### Search among crystals that contain selenium for a target Grüneisen parameter

The aim was to find, among 15 crystals that contain selenium, one whose Grüneisen parameter is 0.757 to within 0.050. I used PBEsol in Quantum ESPRESSO and calculated one candidate at a time.

Values of the formation energy from earlier calculations are available for all candidates. They are listed here.

```json
[
  {"candidate": "MgSe (rock salt)", "formation energy (eV/atom)": -1.26},
  {"candidate": "HgCdSe2 (R3m)", "formation energy (eV/atom)": -0.37},
  {"candidate": "ZnSe (wurtzite)", "formation energy (eV/atom)": -0.66},
  {"candidate": "NaLiSe (P4/nmm)", "formation energy (eV/atom)": -1.17},
  {"candidate": "Y4Se3S (Pm-3m)", "formation energy (eV/atom)": -1.92},
  {"candidate": "In2CdSe4 (I-4)", "formation energy (eV/atom)": -0.54},
  {"candidate": "CdHgTeSe (Pmm2)", "formation energy (eV/atom)": -0.29},
  {"candidate": "HfSiSe (P4/nmm)", "formation energy (eV/atom)": -1.09},
  {"candidate": "RbScSe2 (R-3m)", "formation energy (eV/atom)": -1.61},
  {"candidate": "KNaSe (half-Heusler)", "formation energy (eV/atom)": -1.02},
  {"candidate": "ZrSiSe (P4/nmm)", "formation energy (eV/atom)": -1.19},
  {"candidate": "Zn2TeSe (P-4m2)", "formation energy (eV/atom)": -0.50},
  {"candidate": "Ga2CdSe4 (I-4)", "formation energy (eV/atom)": -0.59},
  {"candidate": "Cd2TeSe (Cm)", "formation energy (eV/atom)": -0.45},
  {"candidate": "ZnSe (zinc blende)", "formation energy (eV/atom)": -0.66}
]
```

For crystals that contain selenium, earlier results indicate that a higher formation energy mostly goes with a smaller value of Grüneisen parameter, and I chose the candidates with this in mind.

A first run for NaLiSe gives 1.432.

Too high, so I looked for a higher formation energy and took Ga2CdSe4 (-0.59 eV/atom). The result is 0.617.

Too low, so I looked for a lower formation energy and took ZnSe (wurtzite) (-0.66 eV/atom). The result is 0.784.

This crystal is the one I was looking for.